### Searching among crystals of three elements for a crystal with a chosen effective electron mass

Among 10 crystals of three elements, one with an effective electron mass of 0.718 mₑ within 0.030 mₑ is sought. The calculations use PBE in VASP 6.6.1, one candidate at a time. Listed here is band gap for the candidates, as found in earlier calculations.

| candidate | structure | band gap (eV) |
|---|---|---|
| Zn3CdTe4 | P3m1 | 0.755 |
| ScAlO3 | R32 | 4.367 |
| Ag2HBr | P4/nmm | 1.201 |
| Al3BN4 | Cmc2_1 | 3.729 |
| K8SeS3 | Pm-3m | 2.242 |
| RbAgO | I4/mmm | 1.418 |
| Ga2InN3 | P6_3mc | 0.453 |
| K5Sr2P3 | I4/mmm | 0.432 |
| Sn4SeS7 | R3m | 0.966 |
| Mg7CdO8 | P2/m | 2.959 |

For crystals of three elements, earlier results indicate that effective electron mass is mostly larger where band gap is larger. The search uses this to pick candidates. The first candidate is K5Sr2P3, with an effective electron mass of 0.182 mₑ. The value lies below the target. A candidate with a larger band gap is needed. K8SeS3, at 2.242 eV, gives 0.350 mₑ. Too low. Next is Al3BN4, whose band gap of 3.729 eV is larger, with a result of 0.571 mₑ. Since the result is too low, ScAlO3 is chosen next for its larger band gap of 4.367 eV, and it gives 1.862 mₑ. Closest so far is Al3BN4, at 0.571 mₑ. Based on the results and the search rule, the wanted band gap lies between 3.729 eV and 4.367 eV, but none of the candidates still untried falls there. The search is therefore closed without a match.